**Adjusting share of Pb replaced by Si to reach a set volume per atom for PbO2 (rutile)**

r2SCAN calculations in GPAW are used to find at which share of Pb replaced by Si the volume per atom of PbO2 (rutile) equals 12.5 Å³, within 0.3 Å³. Calculations can be carried out only at the following settings: 0, 25, 50, 75 and 100 %.

Starting at 75 %, the result is 9.3 Å³.

Since the value is too low and a single run gives no direction, a second run follows at 25 %, giving 12.3 Å³. Here the result falls within the tolerance, which concludes the search.